**Finding the pressure that gives Sr2ZrHfO6 (Fm-3m) a target minimum direct gap**

The aim is to find the pressure at which Sr2ZrHfO6 (Fm-3m) has a minimum direct gap of 4.895 eV (tolerance 0.010 eV). Calculations were run with mBJ in VASP 6.6.1. The calculations use structures previously relaxed with a different method, PBEsol. The available settings are limited to 0, 5, 10 and 15 GPa.

Starting at 0 GPa, the value obtained is 4.757 eV.

An undershoot at the very first run, which used the outermost setting, leaves a single direction open. Moving one step in that direction, to 5 GPa, gives 4.832 eV.

From a linear estimate the target should lie at roughly 9.2 GPa. The run is made at 10 GPa, the closest available setting, and returns 4.896 eV.

As this is close enough to the target of 4.895 eV, no further runs were needed.